Target: a density of 5.19 g/cm³ for Al3Ga2InN6 (P3m1), to within 0.01 g/cm³. Variable: biaxial strain in the (0001) plane. Calculations: PBEsol, VASP. Calculations are available only at -2.25, -1.5, -0.75 and 0 %.

The first run, at 0 %, gives 5.02 g/cm³. The result is too low. The next setting, −1.5 %, was taken on the side indicated by the fact that stretching a crystal usually lowers its density. It gave 5.13 g/cm³.

By a linear estimate from the two latest runs, the target lies at about −2.32 %. The run is made at −2.25 %, the nearest possible setting, and gives 5.19 g/cm³. This is within the tolerance of the target, and the search ends.

Runs are tabulated below in the sequence in which they were performed.

| strain (%) | density (g/cm³) |
|---|---|
| 0 | 5.02 |
| −1.5 | 5.13 |
| −2.25 | 5.19 |